A search among crystals that contain aluminium for a chosen elastic constant C33

Using PET-OMat-S in UPET 0.3.1, I calculated the elastic constant C33 for one candidate at a time, to find which of 14 crystals that contain aluminium reaches 383.0 GPa within 10.0 GPa. For each candidate, the mean nearest-neighbour distance has been calculated previously and is given in the following table.

| candidate | mean nearest-neighbour distance (Å) |
|---|---|
| AlGaBP3 (P3m1) | 2.177 |
| Al2MoO6 (P-31m) | 1.914 |
| Zr4AlN3 (P6_3/mmc) | 2.370 |
| TaAl2Co (P4/mmm) | 2.720 |
| Al4GaB7N12 (P3m1) | 1.627 |
| Al3NiCuRu (P4mm) | 2.541 |
| La2MnAlO6 (P4/mmm) | 2.071 |
| Ti3AlRu2 (P4/mmm) | 2.667 |
| Al3CuAs2Se2 (P-4m2) | 2.452 |
| Al5Sb4P (R3m) | 2.597 |
| AlGa6Sb4As3 (R3m) | 2.563 |
| TiAlCu (I4mm) | 2.613 |
| TiNbAl2Ni4 (P4/mmm) | 2.564 |
| YbAl2Sb2 (P-3m1) | 2.873 |

Among crystals that contain aluminium, a larger mean nearest-neighbour distance has mostly gone together with a lower elastic constant C33 in earlier results, and this guided the search. The first candidate was YbAl2Sb2, for which the elastic constant C33 came out as 72.1 GPa. The result being too low, the next candidate was AlGaBP3, which has a smaller mean nearest-neighbour distance (2.177 Å). It gave 228.2 GPa. This value is too low. A smaller mean nearest-neighbour distance was called for, so I chose Al2MoO6, at 1.914 Å, which gave 386.3 GPa. This is the crystal I was looking for, so the search ends here.